**Which of the crystals of four elements has the effective electron mass we want**

We look for a crystal with an effective electron mass of 0.27 mₑ, within 0.02 mₑ, among 11 crystals of four elements, calculating one candidate after another with rSCAN in VASP. Before any of these values were calculated, the structures were relaxed using LDA. Previous calculations supply the band gap of all the candidates, gathered in the table below.

| candidate | band gap (eV) |
|---|---|
| Al3GaIn2N6 (P3m1) | 2.6 |
| Sr4SiIBr3 (P-43m) | 0.5 |
| Ge2SnTe2Se (P3m1) | 0.3 |
| MgZn3PbS5 (R3m) | 1.0 |
| BaZr2PbO6 (Pmm2) | 4.0 |
| SiGeSn2O8 (Immm) | 2.4 |
| Sc2Al3GaN6 (P3m1) | 1.4 |
| MgZn3HgS5 (R3m) | 1.6 |
| Li5AlTeN2 (P4/mmm) | 0.8 |
| La2ScAlO6 (P4/mmm) | 3.4 |
| Li5InTeN2 (P4/mmm) | 0.8 |

For crystals of four elements, past results indicate that the band gap and the effective electron mass tend to rise together. A larger band gap therefore points to a larger effective electron mass, which informs the next choice.

For Al3GaIn2N6, the first crystal calculated, the effective electron mass is 0.36 mₑ. Too high, so we turn to a smaller band gap, choosing SiGeSn2O8 (2.4 eV), which gives 0.27 mₑ. With that result, the search has found its crystal, after two runs.